## Thickness of a film with (010) faces as a control on the minimum direct gap of Cd4SeS3 (Cm)

For Cd4SeS3 (Cm), the question is which thickness of a film with (010) faces yields a minimum direct gap of 2.3 eV within 0.1 eV. Calculations with PBE, carried out in GPAW 26.7.0, provide the answer. Calculations are available only at the following settings: 4.2, 6.4, 8.5 and 10.6 Å.

A first calculation at 8.5 Å gives a value of 1.7 eV.
The value lies below the target. Since one run alone cannot show the direction, we try 10.6 Å next and obtain 1.6 eV.
The last step went the wrong way, so the next run is on the other side, at 6.4 Å. It gives 1.9 eV.
The direction was correct, though the step was not large enough. At 4.2 Å, further on, the value is 2.3 eV.
This meets the target of 2.3 eV within the tolerance, which concludes the search after four runs.